We want to find the pressure at which WSnO5 (I4mm) has a density of 5.03 g/cm³, allowing 0.03 g/cm³ either way. Each run is a calculation with PBE in the unnamed plane-wave code. Runs are available at 0, 3, 6 and 12 GPa and at no other settings.

To begin, we try 0 GPa. The result is 4.77 g/cm³. It helps to recall that pressure raises the density. With the value too low, this points us toward 3 GPa, which gives 4.91 g/cm³.

Drawing a straight line through the last two results, we expect the target near 5.6 GPa. We run at 6 GPa, the closest setting we can use, and get 5.04 g/cm³. This result is close enough to the target, so the search stops after three runs.

Below is the full list of runs from the steps above, kept in the order in which they were made.

```
pressure (GPa),density (g/cm³)
0,4.77
3,4.91
6,5.04
```